## Searching crystals of the Cu3Au type for a target heat capacity at 300 K

The aim is to find, among 16 crystals of the Cu3Au type, one with a heat capacity at 300 K of 24.21 J/(K·mol of atoms) to within 0.06 J/(K·mol of atoms). Each candidate was calculated in turn with PET-OMAD-S in UPET.

Earlier calculations give the volume per atom of each candidate:

| candidate | volume per atom (Å³) |
|---|---|
| Pt3Pb | 16.846 |
| ScRh3 | 14.475 |
| CuPd3 | 13.809 |
| Cu3Rh | 11.952 |
| NbRh3 | 14.197 |
| NaPb3 | 28.587 |
| AgPd3 | 15.000 |
| InCu3 | 13.640 |
| Sc3In | 22.131 |
| AuPd3 | 15.122 |
| CuIr3 | 13.566 |
| AuPt3 | 15.463 |
| PtIr3 | 14.252 |
| Cu3Pd | 12.207 |
| YPt3 | 16.731 |
| Cu3Au | 12.777 |

For crystals of the Cu3Au type, earlier results show that a larger volume per atom mostly goes with a higher heat capacity at 300 K. The choice of candidate follows this. Starting with Cu3Au, we obtain 24.80 J/(K·mol of atoms). That is too high, so next is a crystal with a smaller volume per atom: Cu3Rh, at 11.952 Å³. It gives 24.23 J/(K·mol of atoms). So this is the one, and the search is complete after two runs.